A target band gap among crystals of space group I-42m that contain selenium

Here the question is which of 11 crystals of space group I-42m that contain selenium has a band gap of 1.51 eV, within 0.08 eV. To answer it, I calculate the band gap with PBEsol in VASP 6.6.1, one crystal at a time. I start from the formation energy of each candidate, known from earlier calculations:

<table>
<tr><th>candidate</th><th>formation energy (eV/atom)</th></tr>
<tr><td>SrCaPb2Se6</td><td>-0.7696</td></tr>
<tr><td>MgZn3Se4</td><td>-0.7935</td></tr>
<tr><td>TiZnCu2Se4</td><td>-0.5513</td></tr>
<tr><td>LiMg2AlSe4</td><td>-1.1346</td></tr>
<tr><td>ZnAu2SnSe4</td><td>-0.1932</td></tr>
<tr><td>MgCu2SnSe4</td><td>-0.4937</td></tr>
<tr><td>CdAg2SnSe4</td><td>-0.2899</td></tr>
<tr><td>CdAg2GeSe4</td><td>-0.2551</td></tr>
<tr><td>Rb2GaInSe4</td><td>-0.8977</td></tr>
<tr><td>CdAg2SiSe4</td><td>-0.3146</td></tr>
<tr><td>ZnIn2Se4</td><td>-0.5585</td></tr>
</table>

Among crystals of space group I-42m that contain selenium, a higher formation energy mostly goes with a smaller band gap, as earlier results show. This tells me which candidate to try. I begin the search with ZnIn2Se4 and obtain a band gap of 0.80 eV. Since the value is too low, I choose a crystal with a lower formation energy, namely MgZn3Se4 at -0.7935 eV/atom. Its result is 1.52 eV. This candidate is the one I wanted, found after two runs.